At which pressure does the volume per atom of HgCdSe2 (P-4m2) come to 26.9 Å³, within 0.1 Å³? We answer this with Stillinger-Weber calculations in LAMMPS 22 Jul 2025. Runs are available at 0, 1, 2, 3 and 4 GPa and at no other setting.

Our first run uses 0 GPa and returns 27.9 Å³. It is known that pressure lowers the volume per atom. As the present result is too high, the search continues with 2 GPa and finds 26.9 Å³. This falls inside the tolerance, and no further run is needed.